**Tuning the mean nearest-neighbour distance of VMoN2 (P-6m2) by biaxial strain in the (0001) plane**

The question is which biaxial strain in the (0001) plane brings the mean nearest-neighbour distance of VMoN2 (P-6m2) to 2.135 Å, within 0.001 Å. Each run uses MACE-MPA-0 in MACE. The search is limited to runs at -1, 0, +1 and +2 %.

The first run, at 0 %, gives 2.124 Å. The value so far is too low. Since stretching a crystal usually moves its atoms apart, the next run uses +1 %, which gives 2.130 Å. A linear estimate from the last two runs puts the target near +1.8 %. The closest setting, +2 %, yields 2.135 Å. That meets the target of 2.135 Å within tolerance. The search stops here, after three runs.

The table below lists each run in the order it was made.

```
strain (%)  mean nearest-neighbour distance (Å)
0                                         2.124
1                                         2.130
2                                         2.135
```